Among 9 crystals that contain aluminium, I looked for one with a formation energy of -0.73 eV/atom within 0.09 eV/atom, calculating the formation energy with PBE in VASP for one candidate at a time. Earlier calculations provide the volume per atom for each of the candidates. These values are collected in the table below.

| candidate | structure | volume per atom (Å³) |
|---|---|---|
| AlCu2Ru | R-3m | 13.0 |
| Al3CuPt | P3m1 | 15.8 |
| YScAl2O6 | P3m1 | 11.1 |
| Nb3AlCo8 | C2/m | 12.3 |
| Al3CoNiRu | P4mm | 12.5 |
| AlCu | Pmmn | 13.7 |
| Mg2TaAlO6 | P4/mmm | 11.4 |
| AlGa2N3 | P3m1 | 11.4 |
| La2Al9Co3 | Cmcm | 16.8 |

Within crystals that contain aluminium, earlier calculations show that the formation energy mostly rises together with the volume per atom, such that a larger volume per atom means a higher formation energy. The search followed this trend.

The first candidate was AlCu2Ru, for which I obtained a formation energy of -0.15 eV/atom.

That is too high. Moving to a smaller volume per atom, I calculated Nb3AlCo8, whose volume per atom is 12.3 Å³, and found -0.25 eV/atom.

The value exceeds the target. I therefore chose a candidate with a smaller volume per atom, namely AlGa2N3 (11.4 Å³), and obtained -0.78 eV/atom.

With this result inside the tolerance, I identified this crystal as the one sought.